Question: at which biaxial strain in the (0001) plane does the c-axis phonon-limited resistivity at 300 K of PdTe2 (CdI2 type) reach 22.8 μΩ cm, within 0.3 μΩ cm? Calculations with PBEsol in the unnamed plane-wave code answer it. Runs are available only at -2.4, -1.2, 0, +1.2 and +2.4 %.

Run 1 at 0 % gives 20.6 μΩ cm. Too low. A second run at +1.2 % shows which way to go. It gives 21.7 μΩ cm. The last two runs, joined by a straight line, point to about +2.4 %. The closest available setting is +2.4 %, which gives 23.4 μΩ cm. No available setting hits 22.8 μΩ cm. Between +1.2 % and +2.4 % the result crosses the target, but both ends fall outside the tolerance. Nearest: +2.4 %, 23.4 μΩ cm. Straight-line estimate: about +2.0 %.